Using PBEsol in the unnamed code, we calculate the elastic constant C44 of 10 crystals of space group I-42m one at a time until we find one that reaches 39 GPa within 2 GPa.

Each candidate's mean nearest-neighbour distance is already available from earlier calculations, and the table below sets these values out.

```
candidate   mean nearest-neighbour distance (Å)
HfZnCu2S4                                  2.30
Be2GaCuS4                                  2.16
Zn2AlCuS4                                  2.28
Ga4GeSb2Se                                 2.51
Be2InCuS4                                  2.19
Cu2PS4                                     2.12
Be2AlCuS4                                  2.15
Cu2AgPSe4                                  2.34
GaTlCu2S4                                  2.32
Li2CdSiTe4                                 2.60
```

Among crystals of space group I-42m, a larger mean nearest-neighbour distance has mostly gone together with a lower elastic constant C44 in earlier results. We use this trend to decide which candidate to try next.

1. We start with Cu2AgPSe4, whose elastic constant C44 comes out as 25 GPa.
2. As the last result is too low, we pick Be2InCuS4, whose mean nearest-neighbour distance of 2.19 Å is smaller, and find 56 GPa.
3. The straight line through the two most recent results reaches the target at a mean nearest-neighbour distance of about 2.27 Å. Choosing the nearest remaining crystal, Zn2AlCuS4 with 2.28 Å, we find 49 GPa.
4. This is too high, so a crystal with a larger mean nearest-neighbour distance is chosen next: GaTlCu2S4, with a mean nearest-neighbour distance of 2.32 Å. It gives 40 GPa.

With this result inside the tolerance, we have found the crystal we were looking for.